We search 14 crystals of three elements for an effective hole mass of 0.16 mₑ, within 0.03 mₑ. Candidates are calculated one by one with GLLB-SC in GPAW. All crystal structures had been relaxed with PBEsol before these calculations. The table below shows the band gap of each candidate, as found in earlier calculations.

```
candidate,band gap (eV)
Zn3P2O8 (P2_1/c),6.43
AlGa3Sb4 (P-43m),0.72
ScAuO2 (P6_3/mmc),3.17
Ga5As3P2 (Cm),1.73
SiSnS4 (I-4),3.84
ZrSnS4 (Imma),1.29
Si4GeSn (C222_1),0.77
HfPtSi (half-Heusler),1.66
MgSiAs2 (Pna2_1),2.51
Si7SnC8 (Pm),2.73
Ga5SbAs4 (Imm2),0.35
GaInP2 (P-4m2),1.85
Ge3Te2S (Cm),0.79
Al2InAs3 (Imm2),2.10
```

A guide for crystals of three elements: when the band gap is larger, the effective hole mass is mostly larger. Earlier results show this.

The first candidate is Ga5SbAs4. Its effective hole mass comes out as 0.07 mₑ. That is too low. So we take a crystal with a larger band gap: AlGa3Sb4, at 0.72 eV. It gives 0.09 mₑ. Assuming a straight line through the last two results, the target lies at a band gap of about 2.02 eV. We pick Al2InAs3, whose band gap of 2.10 eV is closest, and get 0.25 mₑ. A straight line through the last two results puts the target at a band gap of about 1.32 eV. The closest remaining candidate is ZrSnS4, at 1.29 eV. It gives 0.73 mₑ. The result for ZrSnS4 moved away from the target, against the rule of thumb. So band gap is not all that counts. The search goes on. We need to come down, so we choose Si4GeSn, whose band gap is smaller, at 0.77 eV. This gives 0.18 mₑ. This is the crystal we looked for.